The question addressed was at which pressure the maximum zone-centre phonon frequency without LO shift of TiO2 (I4_1/amd) attains 629 cm⁻¹, within 1 cm⁻¹. It was answered by PBEsol calculations performed with VASP 6.6.1. Only the settings 0, 2, 4 and 6 GPa can be used for the runs.

A first calculation was made at 6 GPa, yielding 643 cm⁻¹. A value above the target was obtained in the first run, which used a setting at one end of the range. The search is therefore continued on the one remaining side, with 2 GPa. The result is 629 cm⁻¹. This lies within the tolerance, and the search is ended.